### The number of layers at which HfS2 (CdI2 type) reaches a chosen minimum direct gap

Using HSE06@PBE in GPAW, we calculate the minimum direct gap of HfS2 (CdI2 type) at several values of the number of layers until it reaches 2.859 eV, within 0.020 eV. The calculations use crystal structures that had already been relaxed with another method, PBE+D3(BJ). Here the available settings are 1, 2, 3 and 5 layers, and results exist for no others.

We begin at 1 layer and obtain 3.159 eV.
We started at one end of the available settings, and the value there is too high. Only the settings on the opposite side can help, so the next run uses 3 layers and yields 2.935 eV.
The value moved the right way but not far enough. A run further on, at 5 layers, gives 2.850 eV.
With this result inside the tolerance, the search is finished.

The table below lists every run described above, in the order in which it was carried out.

| layers | minimum direct gap (eV) |
|---|---|
| 1 | 3.159 |
| 3 | 2.935 |
| 5 | 2.850 |